### Matching a wanted Debye temperature within crystals of space group I4/mmm

The goal is a crystal with a Debye temperature of 408 K. A deviation of up to 20 K is accepted. There are 12 crystals of space group I4/mmm to choose from. We calculate them one by one with PBEsol in Quantum ESPRESSO.

The following table lists the volume per atom of the candidates. All values come from earlier calculations.

```
candidate,volume per atom (Å³)
TiAl3,15.54
Y2GaN3,13.07
Nb2Mo,16.64
Sc3GaN4,10.79
Sc3InN4,11.52
LaNi2P2,14.93
Al2GaN3,8.67
ZrNi2Si2,13.40
LaIr2Si2,17.23
CaFe2As2,15.82
Sc3AlN4,10.54
TaAl3,15.59
```

Among crystals of space group I4/mmm, earlier results link a larger volume per atom to a lower Debye temperature in most cases. This guides the search. The search begins with Nb2Mo, which gives a Debye temperature of 345 K. The result is too low. We turn to a smaller volume per atom and choose CaFe2As2 (15.82 Å³). It yields 427 K. The crystal matches the target within the tolerance. The search ends.